We look for the biaxial strain in the (001) plane that gives AlGa3O6 (Cm) a density of 5.604 g/cm³, to within 0.020 g/cm³. Each run is a PBEsol calculation in Quantum ESPRESSO 7.5. We may pick from -3, -1.5, 0, +1.5 and +3 %. No other setting can be run.

The first run, at 0 %, gives 5.386 g/cm³. Our value is too low. Because stretching a crystal usually lowers its density, the search moves toward −3 %. That run gives 5.600 g/cm³. It meets the tolerance. In total the search took two runs.